The search covered 15 crystals that contain zirconium, and the aim was a formation energy of -2.82 eV/atom, within 0.10 eV/atom. The formation energy was obtained for each candidate in turn with PBE in Quantum ESPRESSO 7.5. The mean atomic mass of each candidate was already known and is listed in the following table.

| candidate | structure | mean atomic mass (u) |
|---|---|---|
| ZrGeO4 | P-4m2 | 38.0 |
| ZrTiO4 | I4_1/amd | 33.8 |
| SrCaZrTiO6 | P4/n | 36.3 |
| Zr2SeN | P4/mmm | 68.9 |
| ZrO2 | P2_1/c | 41.1 |
| Cs2ZrAsP | Immm | 92.6 |
| ZrRuPb2O6 | R3m | 70.3 |
| ZrHf2O6 | C222 | 60.5 |
| ZrTiSi2O8 | I-4m2 | 26.9 |
| Zr2HfCrN4 | R3m | 58.6 |
| ZrTaN2 | P-6 | 75.0 |
| Cs2ZrZn3F12 | R-3m | 43.4 |
| ZrTaMo | Cmme | 122.7 |
| ZrHfNb2O8 | P422 | 48.6 |
| CaZrAl2O6 | R32 | 28.1 |

Among crystals that contain zirconium, a higher mean atomic mass had mostly gone with a higher formation energy in earlier results. The choice of candidates followed this trend.

The first candidate was ZrTiO4, whose formation energy came out at -3.17 eV/atom.

This was too low, so a crystal with a higher mean atomic mass was taken next: ZrO2, whose mean atomic mass was 41.1 u. It gave -3.44 eV/atom.

Contrary to the rule of thumb, ZrO2 gave a value further from the target. The mean atomic mass was thus not the only factor, and the search continued. Since the result was too low, the search moved to Zr2HfCrN4, a crystal with a higher mean atomic mass of 58.6 u. Its value was -1.41 eV/atom.

By a linear estimate through the last two results, the target lay at a mean atomic mass of about 46.4 u. Of those not yet calculated, ZrHfNb2O8, at 48.6 u, came closest. It gave -2.87 eV/atom.

With this, the crystal in question had been found, and the search concluded.